## Screening crystals that contain scandium for a target effective hole mass

Target: an effective hole mass of 0.718 mₑ within 0.020 mₑ, among 8 crystals that contain scandium. Each candidate is calculated in turn with PBE in VASP 6.6.1. The band gap of the candidates, from earlier calculations:

| candidate | structure | band gap (eV) |
|---|---|---|
| ScTlS2 | R-3m | 0.8 |
| ScAl2Ga3N6 | P3m1 | 2.4 |
| Sc3InN4 | R-3m | 0.7 |
| Sc2SeO2 | I4/mmm | 1.2 |
| LaSc2AlO6 | P3m1 | 3.0 |
| ScIn3N4 | Cm | 0.7 |
| Sc2AlN3 | Immm | 0.5 |
| YSc3InN5 | R3m | 0.5 |

Previous results for crystals that contain scandium mostly pair a larger band gap with a larger effective hole mass, and candidates are chosen accordingly. Candidate 1 is Sc2AlN3, with an effective hole mass of 0.391 mₑ. Below the target, so a larger band gap is tried next. Sc2SeO2, at 1.2 eV, gives 0.501 mₑ. Linear estimate: band gap of about 2.6 eV. Closest remaining candidate ScAl2Ga3N6 (2.4 eV) gives 0.720 mₑ. This crystal is the one looked for, and the search ends here.